Volume per atom of CsSnI3 (cubic perovskite) as a function of uniaxial strain along z

At which uniaxial strain along z does the volume per atom of CsSnI3 (cubic perovskite) come to 43.12 Å³, within 0.07 Å³? Runs with LDA in the unnamed plane-wave code were made to find out. No runs were possible between or beyond the listed settings, which were -3, -2.4, -1.8, -1.2, -0.6 and 0 %.

The first run, at 0 %, gave 43.86 Å³. With the value so far too high, the search moved to the side indicated by the physics, because stretching a crystal usually gives it more volume. The run at −1.8 % gave 43.07 Å³. This was close enough to 43.12 Å³, and the search was closed after two runs.